Here we search 12 crystals of space group R-3c that contain sulfur for one with a density of 4.014 g/cm³, with a tolerance of 0.100 g/cm³. Each step is a PBE calculation in VASP for a single candidate.

Each candidate's mean atomic mass is known in advance and appears in the table.

| candidate | mean atomic mass (u) |
|---|---|
| CaPtS3 | 66 |
| InBS3 | 44 |
| Na3SF | 24 |
| Be2S3 | 23 |
| Zr3S2 | 68 |
| TaBiS3 | 97 |
| LiPS3 | 27 |
| Ba3S2 | 95 |
| Ge2S3 | 48 |
| ZrBiS3 | 79 |
| K3S2 | 36 |
| NaSnS3 | 48 |

When we look at earlier results for crystals of space group R-3c that contain sulfur, a higher mean atomic mass tends to go with a higher density. That gives us a sensible way to choose.

First up is LiPS3, for which we obtain 2.665 g/cm³. Since the value falls short, we look for a higher mean atomic mass. Ge2S3 has 48 u, and its result is 3.947 g/cm³. We are now close enough to the target of 4.014 g/cm³, and this crystal is the one we wanted.